Here the task was to find, among 13 crystals that contain gallium, a crystal with a band gap of 2.251 eV (tolerance 0.090 eV). We worked through them one by one with SCAN calculations in GPAW. Before any of this, the crystal structures had been relaxed with PBE. The mean atomic mass of every candidate was already known and was listed as follows.

| candidate | structure | mean atomic mass (u) |
|---|---|---|
| Ga2CdO4 | spinel | 45.12 |
| Al3GaS6 | R3 | 34.30 |
| GaAlAs2 | P-4m2 | 61.64 |
| AlGaIn2As4 | P-42m | 78.25 |
| Ga4Sb3As | P3m1 | 89.89 |
| Al2Ga3InAs6 | Cm | 68.96 |
| Ga2InBiAs2 | P3m1 | 102.18 |
| AlGaPN | Pc | 35.42 |
| Sc2GaPt | Heusler | 88.68 |
| Ga5AsP4 | R3m | 54.74 |
| Ta6GaGe | Pm-3 | 153.51 |
| Sc2AlGaO6 | R3 | 28.26 |
| Al4Ga2Sb4AsP | P3m1 | 70.03 |

Among crystals that contain gallium, earlier results showed a higher mean atomic mass mostly going with a smaller band gap, and that guided which candidate we picked.

1. We started with Al4Ga2Sb4AsP, which gave 0.345 eV.
2. The value was too low. Next came Sc2AlGaO6, a crystal with a lower mean atomic mass (28.26 u), and it gave 5.082 eV.
3. We drew a straight line through the last two points, which hit the target at a mean atomic mass of about 53.22 u. The closest remaining candidate was Ga5AsP4 (54.74 u), and it came out at 1.508 eV.
4. From the last two results, a straight line gave about 49.24 u as the mean atomic mass to aim for. Among the remaining crystals Ga2CdO4 was closest, at 45.12 u, and it gave 1.981 eV.
5. A straight line through the last two results put the target at a mean atomic mass of about 39.63 u. Of the crystals left, AlGaPN came nearest, with 35.42 u, and it gave 0.000 eV.
6. Against the rule, AlGaPN ended up further from the target, a reminder that mean atomic mass was not everything. We carried on. Since the result was below the target, we moved to a lower mean atomic mass and took Al3GaS6 (34.30 u), which gave 2.189 eV.

That matched the target of 2.251 eV, and the search ended after six runs.